## Finding the pressure at which ZrHf2TiO8 (Cm) reaches a chosen density

The question here is at which pressure the density of ZrHf2TiO8 (Cm) reaches 6.462 g/cm³, within 0.010 g/cm³. Calculations with PET-OMat-S in UPET 0.3.1 answer it. Keep in mind that we can only run the calculations at 0, 2, 4 and 8 GPa, so the answer has to be one of those settings.

A first run at 0 GPa gives 6.320 g/cm³. The current result is too low, and pressure raises the density. Putting those two together, the next setting to try was 2 GPa. It gave 6.391 g/cm³. A linear estimate from the last two runs suggests 4.0 GPa. I ran the nearest available setting, 4 GPa, and got 6.461 g/cm³. That is within the tolerance, so the search stops here.